For TaMo5N6 (C2/m), I searched for the biaxial strain in the (001) plane that gives a volume per atom of 10.221 Å³ within 0.030 Å³, using calculations with MACE-MPA-0 in MACE. I could only run the calculations at 0, +1, +2 and +3 %.

For a starting point I chose +3 %. This gave 10.569 Å³. The value so far was too high. Since stretching a crystal usually gives it more volume, I moved to +1 %, which gave 10.296 Å³. I drew a straight line through my last two results, which crosses the target near +0.5 %. The nearest setting available was 0 %, giving 10.158 Å³. Neither 0 % nor +1 % gives a result within the tolerance of the target, although the target of 10.221 Å³ lies between their results and the two settings are neighbours. The best I could get was 10.158 Å³ with 0 %. A straight line between the two results reaches the target at roughly +0.5 %.